## Which biaxial strain in the (110) plane gives Sn (diamond) the wanted density

The density of Sn (diamond) should come to 5.706 g/cm³, within 0.010 g/cm³. The question is which biaxial strain in the (110) plane achieves this, and GFN1-xTB calculations in tblite settle it. The calculations could be run only at -0.8, 0, +0.8 and +1.6 %.

We start at 0 %. The result is 5.726 g/cm³.

A known effect guides the next step: stretching a crystal usually lowers its density. The value so far is too high. So the search moves to +0.8 %. That run gives 5.676 g/cm³. Here the search comes up empty. The target of 5.706 g/cm³ falls between the results of the neighbouring settings 0 % and +0.8 %. Neither one is close enough. 0 % comes nearest, with 5.726 g/cm³. Interpolating in a straight line suggests the target would be reached at about +0.32 %.